Screening crystals that contain aluminium for a target band gap

Which of 16 crystals that contain aluminium reaches a band gap of 4.118 eV, within 0.200 eV? Candidates are calculated one after another with revPBE in VASP 6.6.1. The calculations used structures previously relaxed with PBE.

Each candidate's mean atomic mass is known in advance:

```json
[
  {"candidate": "AlIn2As2P (P3m1)", "mean atomic mass (u)": 73},
  {"candidate": "Al4CoNi2Pt (I4/mmm)", "mean atomic mass (u)": 60},
  {"candidate": "Sc2Al3BN6 (P3m1)", "mean atomic mass (u)": 22},
  {"candidate": "AlGa2As2P (Imm2)", "mean atomic mass (u)": 58},
  {"candidate": "Al2O3 (R3m)", "mean atomic mass (u)": 20},
  {"candidate": "Al2PN (R-3m)", "mean atomic mass (u)": 25},
  {"candidate": "Al2CS (P3m1)", "mean atomic mass (u)": 25},
  {"candidate": "AlGaWO6 (P-42_1m)", "mean atomic mass (u)": 42},
  {"candidate": "TaAlCoRu (P4mm)", "mean atomic mass (u)": 92},
  {"candidate": "Al3In2BN6 (P3m1)", "mean atomic mass (u)": 34},
  {"candidate": "Sc3AlO6 (R3)", "mean atomic mass (u)": 26},
  {"candidate": "Al2O3 (R-3c)", "mean atomic mass (u)": 20},
  {"candidate": "Y2Al3BN6 (P3m1)", "mean atomic mass (u)": 29},
  {"candidate": "Al2Sb2AsP3 (Amm2)", "mean atomic mass (u)": 58},
  {"candidate": "Al2NiCu (P4/mmm)", "mean atomic mass (u)": 44},
  {"candidate": "Al2O3 (R-3)", "mean atomic mass (u)": 20}
]
```

Earlier results for crystals that contain aluminium show that those with a higher mean atomic mass mostly have a smaller band gap. This guides the choice of the next candidate.

Candidate one, Al2PN, yields 0.000 eV.

Al2O3 (R3m) follows, chosen for its lower mean atomic mass of 20 u. Result: 3.998 eV.

The result lies within the tolerance, so the search stops at this crystal.